Search over 11 crystals of two elements for a volume per atom of 22.7 Å³, to within 0.8 Å³. Calculations: PBEsol+D3 in SIESTA, one crystal at a time.

Before starting, the mean atomic mass of each crystal is available, as follows.

```
candidate        mean atomic mass (u)
Li3Sb (Fm-3m)                      36
Al2O3 (R3m)                        20
Li2S (P6_3/mmc)                    15
InS (Pnnm)                         73
AlN (WC type)                      20
AsSe (P-3m1)                       77
AlSb (wurtzite)                    74
MgF2 (rutile)                      21
NaO (P-62m)                        19
MgS (rock salt)                    28
HgTe (wurtzite)                   164
```

In earlier results for crystals of two elements, a larger volume per atom was mostly found together with a higher mean atomic mass. This steers the choice.

Started with HgTe. Its volume per atom comes out at 33.9 Å³.

That is above the target. Moved to a lower mean atomic mass with AsSe, at 77 u. Result: 22.0 Å³.

This is the crystal sought (target 22.7 Å³). Search stopped after two runs.